### Matching a required formation energy within crystals of space group C2/m

The search covers 11 crystals of space group C2/m. Formation energy is calculated successively with LDA in the unnamed plane-wave code until a value within 0.1000 eV/atom of -1.8743 eV/atom is found. The table lists the volume per atom of every candidate, taken from earlier calculations.

```
candidate	volume per atom (Å³)
GeSn3Se2S6	22.28
Mg3Cd4	20.07
Ti2NbN3	9.52
V2Mn2O7	11.53
LaScO3	13.85
Li2TaNbO6	11.40
Ta2Nb4C3	13.51
Ti6C5N	9.56
Cu3Au4PdSn4	17.42
Hf6C5N	11.84
Zr6C5N	12.36
```

For crystals of space group C2/m, earlier results indicate that the formation energy is mostly higher where the volume per atom is larger. Candidates are selected accordingly. The search starts with Zr6C5N, which gives -1.1639 eV/atom. The value is too high. Ti6C5N, whose volume per atom is smaller at 9.56 Å³, is calculated next and gives -1.1678 eV/atom. Since the value is above the target, Ti2NbN3 is chosen for its smaller volume per atom (9.52 Å³). Result: -1.8979 eV/atom. With -1.8979 eV/atom, Ti2NbN3 meets the target of -1.8743 eV/atom after three runs.